Sought: the share of Cd replaced by Be at which CdSe (wurtzite) has a gap between filled and empty levels of 0.63 eV, within 0.01 eV. Calculated with PBEsol in VASP. No settings other than 0, 5.56, 12.5 and 25 % are available for runs.

Starting at 25 % gives 0.79 eV.

The result of the first run, made at an end of the range, is too high. Only settings on one side are left, and 12.5 % comes next, giving 0.76 eV.

Right direction, too short a step. The next run, at 5.56 %, gives 0.63 eV.

The result is within the tolerance, and the search stops.